Adjusting biaxial strain in the (001) plane to reach a set minimum direct gap for GaCuPCl (I2_12_12_1)

This report covers a search for the biaxial strain in the (001) plane that gives GaCuPCl (I2_12_12_1) a minimum direct gap of 0.93 eV within 0.01 eV, based on PBE calculations in VASP. Calculations are restricted to the settings -1.5, -1, -0.5 and 0 %.

At -1.5 %, the first calculation yields 0.88 eV.

Setting -1 % was chosen next. The first run, at the end of the available range, had given a value below the target, which leaves only settings on one side. The run with -1 % gives 0.92 eV.

This agrees with the target within tolerance, which ends the search.